A sequence of runs with r2SCAN in VASP is carried out to identify the strain along [010] under uniaxial stress at which the volume per atom of ZrHf3N4 (Imm2) equals 11.501 Å³ within 0.010 Å³. The settings considered here are restricted to -2, -1, 0, +1 and +2 %.

Starting at 0 %, the calculation gives 11.648 Å³. It is known that stretching a crystal usually gives it more volume. With the current value too high, the calculation was therefore repeated at -2 %, which yielded 11.498 Å³. The target is thus reached within the tolerance, and the search was completed after two runs.